Target ionisation energy in films with (001) faces

Target: an ionisation energy of 8.3 eV, within 0.1 eV. Candidates: 11 films with (001) faces. Method: PBE0@PBE in GPAW 26.7.0, one candidate at a time. The structures used here come from an earlier relaxation with PBEsol.

Below is the band gap for each candidate. These values come from earlier calculations.

| candidate | crystal structure | film | band gap (eV) |
|---|---|---|---|
| AgCl(001) | rock salt | 10.9 Å | 3.329 |
| LaSbO4(001) | Pbcn | 7.7 Å | 4.654 |
| MgGeO3(001) | C2/c | 7.6 Å | 4.445 |
| Hg2P3Cl(001) | C2/c | 11.2 Å | 1.115 |
| SiGeO4(001) | P2_1/c | 7.0 Å | 5.610 |
| Zn3SbP5(001) | – | 14 Å, Sb at the surface | 2.616 |
| Al2Ge2O7(001) | C2/c | 9.1 Å | 6.136 |
| TaNO(001) | P2_1/c | 5.1 Å | 3.952 |
| Ir2SbAsS2(001) | P2_1 | 11.8 Å | 1.620 |
| MgTa2O6(001) | P4_2/mnm | 13.8 Å | 5.403 |
| Mg2ZnO3(001) | I4/mmm | 19.0 Å | 4.777 |

Earlier results for films with (001) faces show that those with a larger band gap mostly have a higher ionisation energy. This guides the choice. Candidate 1 is Hg2P3Cl(001), with a result of 5.7 eV. Below the target, so we move to a larger band gap. TaNO(001) has 3.952 eV and gives 8.0 eV. A linear estimate from the last two results gives a band gap of about 4.322 eV. The closest remaining candidate is MgGeO3(001), at 4.445 eV. The result is 8.3 eV. This crystal is the match. The search took three runs.